A search for a set density across crystals of space group C2/m that contain selenium

The task is to find which of 10 crystals of space group C2/m that contain selenium has a density of 6.15 g/cm³, within 0.10 g/cm³. We calculate the density one candidate at a time with PBEsol in SIESTA.

We have the mean atomic mass for all candidates in advance, as listed here.

```
candidate    mean atomic mass (u)
Pb3Te2Se                   159.30
Cd2Sn2Te3Se                115.50
RuSe4                       83.39
Mg3Te2Se                    67.85
TiMo2SnSe8                  82.52
MgAg2SnSe4                  84.33
OsSe4                      101.22
Hg2Sn2Te3Se                137.55
FeSe4                       74.35
Sr4ScNbSe8                  80.01
```

Within crystals of space group C2/m that contain selenium, a higher mean atomic mass mostly means a higher density, as earlier results show. This trend steers the selection. We start with Mg3Te2Se, which gives 4.63 g/cm³. The result falls short of the target. We move to a higher mean atomic mass and take Cd2Sn2Te3Se (115.50 u), which yields 6.84 g/cm³. The straight line through the two latest results hits the target near a mean atomic mass of 100.62 u. OsSe4, at 101.22 u, is the nearest remaining choice and returns 7.77 g/cm³. Contrary to the guiding rule, OsSe4 lands further from the target. The mean atomic mass does not decide the outcome alone, and we go on. To bring the value down, we pick a crystal with a lower mean atomic mass, FeSe4 at 74.35 u. It gives 6.21 g/cm³. That value meets the target, which identifies this crystal and ends the search.